**Screening crystals that contain titanium by formation energy**

Among 11 crystals that contain titanium, I look for one with a formation energy of -0.52 eV/atom, allowing 0.03 eV/atom either way. Each candidate is calculated separately with PET-OMat-S in UPET 0.3.1.

The table shows the mean nearest-neighbour distance of the candidates, taken from earlier calculations.

```
candidate          mean nearest-neighbour distance (Å)
TiWN2 (R-3m)                                      2.14
TiNbVN3 (P-6m2)                                   2.14
ZrTi2PdSi4 (Pm)                                   2.51
TiCdCu2S4 (I-42m)                                 2.34
Li4ZrTi3 (I4mm)                                   2.86
Ti2CoCu (P4/mmm)                                  2.60
TiReSi (P-62m)                                    2.52
Zr2TiMoN2 (Amm2)                                  2.13
ZrTiSi3Ge (C222)                                  2.63
TiAlPdAs (Pmn2_1)                                 2.55
TiCo2Sn (Heusler)                                 2.63
```

I choose the next candidate using a trend from earlier results: in crystals that contain titanium, a larger mean nearest-neighbour distance mostly comes with a higher formation energy.

1. For ZrTi2PdSi4, the first crystal I calculate, the result is -0.61 eV/atom.
2. That is too low, so I turn to a crystal with a larger mean nearest-neighbour distance: TiAlPdAs, whose mean nearest-neighbour distance is 2.55 Å. It gives -0.51 eV/atom.

With this crystal I have found the one with -0.52 eV/atom, after two runs in all.